**Selecting among point defects in crystals that contain silicon by substitution energy**

Goal: a substitution energy of 0.76 eV, within 0.10 eV, among 11 point defects in crystals that contain silicon. Candidates are run singly with SevenNet-0+D3(BJ) in SevenNet. For each candidate, the change in volume per atom is available from earlier calculations. The values are as follows.

\begin{tabular}{lrrr}
\hline
candidate & crystal structure & defect & change in volume (\%) \\
\hline
SiS2 & P2\_1/c & Bi-doped, cell of 36 atoms & 3.6 \\
MgZnSi2O6 & R3 & Ga-doped, cell of 40 atoms & -0.1 \\
Hf2SiGeO8 & I-4 & In-doped, cell of 24 atoms & 2.1 \\
Si2Ge2SnC & P3m1 & Sb-doped, cell of 24 atoms & 1.7 \\
CrSi2 & P6\_422 & Sn-doped, cell of 27 atoms & 3.5 \\
In2Si2O7 & C2/m & Sb-doped, cell of 55 atoms & 0.5 \\
SiSn & zinc blende & Ga-doped, cell of 32 atoms & -1.7 \\
SiC & I-4m2 & In-doped, −1.2\% biaxial strain in the (001) plane, cell of 32 atoms & 2.5 \\
Mg2Si2AsP3 & C2 & Sb-doped, cell of 32 atoms & 2.0 \\
Si2GeN4 & Cc & Bi-doped, cell of 28 atoms & 4.5 \\
SiGeO4 & Cmmm & F-doped, cell of 24 atoms & 2.0 \\
\hline
\end{tabular}

For point defects in crystals that contain silicon, earlier results link a larger change in volume per atom to a higher substitution energy in most cases. This trend guides which candidate comes next.

First run: Bi-doped Si2GeN4, giving 3.56 eV. The result is above target. Next is In-doped SiC, with a smaller change in volume per atom of 2.5 %, giving 3.76 eV. In-doped SiC shifted the value the wrong way. Change in volume per atom does not account for everything here. To bring the value down, Sb-doped In2Si2O7 (change in volume per atom 0.5 %, so smaller) is tried: 1.27 eV. A straight line through the last two results puts the target at a change in volume per atom of about 0.1 %. Closest among those left is Ga-doped MgZnSi2O6 (−0.1 %), which gives 0.70 eV. The result lies within the tolerance, so the search stops at this crystal.